### Reaching a chosen volume per atom in Bi3SbTe6 (R3m) by adjusting biaxial strain in the (0001) plane

At which biaxial strain in the (0001) plane does the volume per atom of Bi3SbTe6 (R3m) reach 33.97 Å³, within 0.03 Å³? To answer this, calculations with PBE+D3 in CP2K 2026.2 are run at several settings. The settings available for the runs are limited to -2.4, -1.6, -0.8 and 0 %.

The search opens with a run at 0 %, and the result is 34.40 Å³. The result up to this point is too high. It is known that stretching a crystal usually gives it more volume, so the setting has to be shifted accordingly, and with -0.8 % the calculation gives 34.18 Å³. The linear estimate based on the two most recent runs is about -1.56 %. Since -1.6 % is the nearest setting available, we calculate there and find 33.98 Å³. This meets the target of 33.97 Å³ within the tolerance, and so the search is finished.